Calculations with PBEsol in the unnamed code are used to find the pressure for which SiGeSn2O8 (Cmmm) attains a mean nearest-neighbour distance of 1.8439 Å, to within 0.0010 Å. The settings considered here are restricted to 0, 2, 4 and 8 GPa.

The first run, at 0 GPa, yields 1.8639 Å.

It is known that pressure usually brings the atoms closer together. With the current value too high, the calculation was therefore repeated at 2 GPa, which yielded 1.8584 Å.

A linear estimate from the last two runs places the target near 7.3 GPa. The closest setting available is 8 GPa, and it yields 1.8433 Å.

The target is thus reached within the tolerance, and the search was completed after three runs.